We searched 10 crystals that contain selenium for a volume per atom of 30.26 Å³ within 0.30 Å³, calculating one candidate at a time with rVV10 in Quantum ESPRESSO 7.5. The mean atomic mass is already known for all candidates:

| candidate | structure | mean atomic mass (u) |
|---|---|---|
| Ga3GeSbSe7 | P3m1 | 79.70 |
| GePbSe2 | Pmn2_1 | 109.44 |
| Sc2Ge2Se5 | P-3m1 | 70.00 |
| PbSe | I4/mmm | 143.09 |
| Mo2TeSeS2 | P3m1 | 77.10 |
| Mo2SeS3 | P3m1 | 61.18 |
| CrSe2 | P6_3/mmc | 69.98 |
| Sn2TeSeS2 | P3m1 | 84.69 |
| GaTlSeS | P-6m2 | 96.28 |
| ZnSe | wurtzite | 72.18 |

The choice is guided by earlier results for crystals that contain selenium: where the mean atomic mass is higher, the volume per atom is mostly larger.

The search begins with Mo2SeS3, at 18.95 Å³. Too low. Next is PbSe, with the higher mean atomic mass of 143.09 u, giving 30.31 Å³. The result is within tolerance, so this is the crystal sought, and the search ends after two runs.